Matching a wanted density within crystals that contain hafnium

We look for a crystal with a density of 11.0 g/cm³, give or take 0.2 g/cm³, among 11 crystals that contain hafnium. Each candidate is calculated in turn with MACE-MPA-0 in MACE. Each candidate's mean atomic mass is already available and is shown in the table.

```
candidate	mean atomic mass (u)
Zr2HfTa5Si4 (Cmm2)	115
ZrHfTaN3 (P-3m1)	82
Hf2Ti2CN (P2)	80
HfTa2NbN4 (P2/m)	86
HfNbS4 (P-4m2)	67
HfTi3Si4 (Pm)	54
Hf2Si3Ge (C2)	86
HfSi (Cmmm)	103
Ba4Zr2HfTiO12 (I4mm)	58
Hf3TiC4 (Pm-3m)	79
Hf3Ta3Al2C4 (P3m1)	98
```

For crystals that contain hafnium, earlier calculations show that the density is mostly higher where the mean atomic mass is higher. We made use of this trend when choosing candidates.

The first candidate is HfTi3Si4, and its density comes out as 5.9 g/cm³. The result is below the target. We therefore pick HfTa2NbN4, whose mean atomic mass is higher at 86 u, and obtain 12.8 g/cm³. The next candidate is chosen with a straight line through the last two results, which meets the target at a mean atomic mass of about 78 u. This is closest to Hf3TiC4 (79 u), which gives 10.8 g/cm³. That matches the target of 11.0 g/cm³, and the search stops after three runs.